**Control of the volume per atom of TiMoN2 (P-3m1) by pressure**

Using MACE 0.3.16 with MACE-MPA-0, we search for the pressure that brings the volume per atom of TiMoN2 (P-3m1) to 9.65 Å³ within 0.02 Å³. Calculations are available only at 0, 5, 10 and 15 GPa.

We begin at 0 GPa and obtain 9.91 Å³. The result so far is too high. Given that pressure lowers the volume per atom, 5 GPa is run next and yields 9.78 Å³. A linear estimate from the last two runs points to about 10.0 GPa. We run the nearest setting, 10 GPa, and obtain 9.66 Å³. This is within tolerance of the target, and no further runs are needed.